Calculations with the unnamed code at the PBE level were carried out candidate by candidate to find which of 15 films that contain selenium has an electron affinity of 3.44 eV within 0.05 eV.

From earlier calculations, the band gap is available for all candidates. These values are listed below.

| candidate | crystal structure | film | band gap (eV) |
|---|---|---|---|
| Zn2SeS(11-20) | P3m1 | 4.0 Å | 2.765 |
| Cd2Hg2SeS3(11-20) | P3m1 | 10.7 Å | 1.237 |
| MgCdSe2(11-20) | R3m | 8.6 Å | 1.949 |
| BiSeCl(010) | Pnma | 8.3 Å | 2.064 |
| Cd2Hg3Te3Se2(010) | Cm | 9.2 Å | 0.839 |
| Mg4TeSe3(11-20) | R3m | 8.7 Å | 2.330 |
| K2Au2GeSe4(001) | Fddd | 11.8 Å | 1.502 |
| Mg2Hg2SeS3(11-20) | R3m | 10.5 Å | 1.364 |
| Zn2Hg3Te3Se2(11-20) | R3m | 4.5 Å | 1.530 |
| Cd2Hg2Te3Se(11-20) | R3m | 11.6 Å | 0.607 |
| SnPb4Te2Se3(11-20) | R3m | 6.7 Å | 0.602 |
| CdHgSeS(11-20) | P3m1 | 8.6 Å | 1.195 |
| SnPb2Te2Se(10-10) | P-3m1 | 7.8 Å | 0.693 |
| Hg5Te3Se2(11-20) | R3m | 6.9 Å | 0.673 |
| CdSnTeSe(11-20) | R3m | 4.3 Å | 1.749 |

Earlier results for films that contain selenium show that those with a larger band gap mostly have a smaller electron affinity. This guides the choice among the candidates.

The first candidate is Cd2Hg2SeS3(11-20), with a calculated electron affinity of 4.37 eV. With the result above the target, we turned to Zn2SeS(11-20), whose band gap of 2.765 eV is larger, and found 3.26 eV. On a linear estimate, the target should be met at a band gap near 2.517 eV. Mg4TeSe3(11-20), with a band gap of 2.330 eV, is the nearest of the remaining crystals and gives 3.48 eV. This crystal is therefore the one that was looked for, and the search ends after three runs.